Which of 10 crystals of four elements has a volume per atom of 18.474 Å³, within 0.600 Å³? The volume per atom is calculated with PBEsol in GPAW, one candidate at a time.

Already available for all candidates is the mean atomic mass:

<table>
<tr><th>candidate</th><th>structure</th><th>mean atomic mass (u)</th></tr>
<tr><td>Nb4P4SeS3</td><td>C2</td><td>55.89</td></tr>
<tr><td>NiCuAuSn</td><td>F-43m</td><td>109.48</td></tr>
<tr><td>ZnCd2Te2S</td><td>P3m1</td><td>96.24</td></tr>
<tr><td>ZnCu2SiSe4</td><td>I-42m</td><td>67.06</td></tr>
<tr><td>Ba3HfTi2O9</td><td>P-3m1</td><td>55.35</td></tr>
<tr><td>AuBiSeS</td><td>R3m</td><td>129.25</td></tr>
<tr><td>Rb2AgSbI6</td><td>P4/mmm</td><td>116.20</td></tr>
<tr><td>Al2B2PN3</td><td>Pm</td><td>18.57</td></tr>
<tr><td>Li4SiPbP4</td><td>Amm2</td><td>38.69</td></tr>
<tr><td>Ca4Li2ZnCd</td><td>R-3m</td><td>44.00</td></tr>
</table>

Guide for crystals of four elements, from earlier results: a higher mean atomic mass mostly comes with a larger volume per atom. AuBiSeS is run first and yields 22.169 Å³. That is too high, so a crystal with a lower mean atomic mass is next: Rb2AgSbI6, at 116.20 u. It gives 41.705 Å³. The rule of thumb fails for Rb2AgSbI6, whose result moved off target. Since mean atomic mass is not all that counts, more candidates follow. Since that is too high, we choose Al2B2PN3, with a lower mean atomic mass of 18.57 u, and obtain 9.598 Å³. On a straight line through the last two points, the target lies near a mean atomic mass of 45.56 u. Ca4Li2ZnCd (44.00 u) is nearest and yields 26.871 Å³. A linear estimate gives a mean atomic mass of about 31.64 u. The closest remaining candidate is Li4SiPbP4, at 38.69 u, with 18.424 Å³. This is the crystal the search was for, and no further candidate is checked.